Problem: which of 9 crystals that contain calcium has a Debye temperature of 441.57 K, within 6.00 K? I calculate the Debye temperature with PBEsol in Quantum ESPRESSO, one candidate at a time. I use the known mean atomic mass of the candidates, given in the following table.

| candidate | structure | mean atomic mass (u) |
|---|---|---|
| CaCuO2 | P4/mmm | 33.91 |
| Ca4Se3S | Pm-3m | 53.66 |
| CaZn3O4 | R-3m | 37.53 |
| SrCaCu4Si4 | Cmmm | 49.42 |
| Ca2MgSe3 | Immm | 56.90 |
| CaSiO3 | R-3c | 23.23 |
| CaPbTe2 | P4/mmm | 125.62 |
| Ca3GeN | Pm-3m | 41.37 |
| CaCo2Ge2 | I4/mmm | 60.64 |

Among crystals that contain calcium, a higher mean atomic mass has mostly gone with a lower Debye temperature in earlier results, and this guides my choice. I begin with CaZn3O4 and get a Debye temperature of 478.21 K. The value is too high, so the next candidate is SrCaCu4Si4, with a higher mean atomic mass of 49.42 u. It yields 456.64 K. The straight line through the last two results crosses the target at a mean atomic mass of about 57.73 u. I therefore calculate Ca2MgSe3 (56.90 u), which gives 341.31 K. I draw a straight line through the last two results. It meets the target at a mean atomic mass near 50.40 u, so I take Ca4Se3S, with 53.66 u, and get 360.12 K. After four runs, the results and the rule that guided the search place the wanted crystal at a mean atomic mass between 49.42 u and 53.66 u. None of the candidates I have not yet tried has a mean atomic mass in that range, so the search ends without a match. The closest result I obtained was that of SrCaCu4Si4, at 456.64 K.